**Setting the biaxial strain in the (001) plane for a target volume per atom in Zn2Te3O8 (C2/c)**

The task is to find the biaxial strain in the (001) plane at which Zn2Te3O8 (C2/c) has a volume per atom of 14.87 Å³, within 0.03 Å³. Calculations with PBEsol, run in VASP, provide the answer. The available runs cover 0, +1, +2 and +3 % and nothing in between.

We start at 0 % and obtain 14.51 Å³. It is known that stretching a crystal usually gives it more volume. With the current value too low, the search moves to +1 % and obtains 14.70 Å³. Treating the change between the last two runs as linear, we expect the target near +1.9 %. The run at +2 %, the nearest available, gives 14.89 Å³. This result falls inside the tolerance, and the search stops here.